Goal: the biaxial strain in the (110) plane at which the density of K3As (Fm-3m) reaches 2.26 g/cm³, within 0.01 g/cm³. Calculations use PET-OMat-S in UPET 0.3.1. Calculations can be done for -1, 0, +1 and +2 % and for no other settings.

Run 1, at 0 %: 2.32 g/cm³. The result is too high. From physics, stretching a crystal usually lowers its density. That points to +1 % as the next setting. +1 % gives 2.29 g/cm³.

Drawing a straight line through the two latest runs points to about +2.0 %. So the next run is at +2 %, which gives 2.26 g/cm³. The value is within the tolerance. The target was 2.26 g/cm³. Runs made: three runs.

Each run from the steps above is listed here. The order is the order of the runs.

| strain (%) | density (g/cm³) |
|---|---|
| 0 | 2.32 |
| 1 | 2.29 |
| 2 | 2.26 |